Matching a target energy above the bulk across sheets that contain bismuth

We search 12 sheets that contain bismuth for one with an energy above the bulk of 0.31 J/m², within 0.02 J/m², and calculate each candidate in turn with PBE+D3(BJ) in GPAW. Earlier calculations give the layer spacing for every candidate, as the following table shows.

| candidate | form | layer spacing (Å) |
|---|---|---|
| LaBiS2O | 2 layers | 13.916 |
| BiSbS3 | 3 layers | 9.144 |
| GeSnBi4Te8 | 2 layers | 13.897 |
| Sc2BiSbTe2Se4 | 2 layers | 9.710 |
| VBiSe2S2 | 2 layers | 5.534 |
| InBiTeSe2 | 3 layers | 9.487 |
| Bi2TeSe2 | 3 layers | 9.683 |
| Bi2Te3 | 2 layers | 10.166 |
| BiIO | 2 layers | 9.141 |
| GeSnBi4Se8 | 2 layers | 13.131 |
| BiI3 | 2 layers | 6.917 |
| BiSbTe3 | 3 layers | 10.087 |

For sheets that contain bismuth, earlier results link a larger layer spacing to a higher energy above the bulk in most cases, and we pick candidates accordingly.

We start with Bi2Te3, which gives 0.46 J/m².

We need a lower result, so we take BiIO, with a smaller layer spacing of 9.141 Å. The calculation gives 0.31 J/m².

This crystal matches the target of 0.31 J/m², and the search ends.